Using SevenNet-l3i5 in SevenNet, I looked for the biaxial strain in the (0001) plane that brings the volume per atom of Li2TaNbO6 (R3) to 11.78 Å³, to within 0.03 Å³. Keep in mind that we can run it at -1.5, -0.75, 0, +0.75 and +1.5 %, and at no other setting.

At 0 %, the first calculation gave 11.65 Å³.

The value so far is too low. Since stretching a crystal usually gives it more volume, the next setting belongs on the side that corrects this, so I tried +0.75 %, which gives 11.79 Å³. That meets the target within the tolerance, so there was no need to go further. In all, the search used two runs.